### Search for the biaxial strain in the (100) plane that yields a specified minimum direct gap in AlGa7As8 (Cm)

The biaxial strain in the (100) plane at which the minimum direct gap of AlGa7As8 (Cm) reaches 0.21 eV, within 0.02 eV, is determined from calculations with PBE in SIESTA. Runs are possible at -2, -1, 0 and +1 % only, and no other settings were considered.

At 0 %, a value of 0.38 eV is obtained. With the value too high and the direction of change not yet known, a second setting, -1 %, is tried. This gives 0.45 eV. The direction of the last step proved wrong. A calculation at +1 %, on the other side, gives 0.20 eV. Since the deviation from 0.21 eV is within the tolerance, this setting was accepted and the search was terminated after three runs.